The candidates are 10 crystals of three elements. The goal is a band gap of 4.7 eV, within 0.2 eV. Each candidate is calculated separately with mBJ in VASP 6.6.1. Before these calculations, the structures had been relaxed with PBEsol. For all candidates, the mean atomic mass is known in advance. It is listed in the following table.

```
candidate         mean atomic mass (u)
Na4ICl3 (Pm-3m)                   40.7
MgGeO3 (C2/m)                     29.0
WMo3O12 (P1)                      41.5
AlCuTe2 (I-42d)                   86.4
ScGaN2 (R-3m)                     35.7
GaIn5N6 (P3m1)                    60.7
Ga3InAs4 (P-43m)                  78.0
HgAl2Se4 (I-4)                    81.5
ScIn2N3 (P-3m1)                   52.8
Ag4TeO5 (P-1)                     63.9
```

Among crystals of three elements, a higher mean atomic mass mostly goes with a smaller band gap. The search uses this to choose the next candidate.

The first calculation is for Ga3InAs4. The band gap is 1.1 eV. The value falls short of the target. A crystal with a lower mean atomic mass is chosen next: WMo3O12, at 41.5 u. It gives 2.2 eV. Since the value is too low, the next crystal needs a lower mean atomic mass. MgGeO3 has a mean atomic mass of 29.0 u. Its calculated value is 4.8 eV. This crystal meets the tolerance. The search among candidates is complete.